### Identifying, among crystals of space group Pmmm that contain germanium, a crystal with a given longitudinal speed of sound

To find which of 12 crystals of space group Pmmm that contain germanium reaches a longitudinal speed of sound of 4.7 km/s to within 0.1 km/s, candidates were calculated in turn using PET-OMat-S as implemented in UPET 0.3.1.

Each candidate's mean atomic mass, which is known in advance, appears in the following table.

| candidate | mean atomic mass (u) |
|---|---|
| ZrTiSiGe | 59.95 |
| V2GePb | 95.43 |
| WSi2GeO8 | 36.72 |
| Ti2V2Si3Ge | 44.31 |
| Mn3Fe3Ge2 | 59.70 |
| HfSi2GeO8 | 36.27 |
| CsGeI2Cl | 98.96 |
| Al3Co4Ge | 48.66 |
| Ti8Si7Ge | 40.76 |
| Ta4Si3Ge | 110.09 |
| NbVW2Si4Ge4 | 76.20 |
| Ta2SiGe | 115.65 |

Earlier results for crystals of space group Pmmm that contain germanium show that those with a higher mean atomic mass mostly have a lower longitudinal speed of sound, and this trend guided the choice.

The initial candidate, NbVW2Si4Ge4, has a calculated longitudinal speed of sound of 6.3 km/s. Too high a value calls for a higher mean atomic mass, so Ta4Si3Ge, with 110.09 u, follows and gives 4.9 km/s. From the last two results, a linear estimate points to a mean atomic mass of about 114.93 u. Among the crystals not yet calculated, Ta2SiGe lies nearest, at 115.65 u, and gives 4.7 km/s. Its result meets the target of 4.7 km/s within the tolerance, which identifies it as the crystal sought.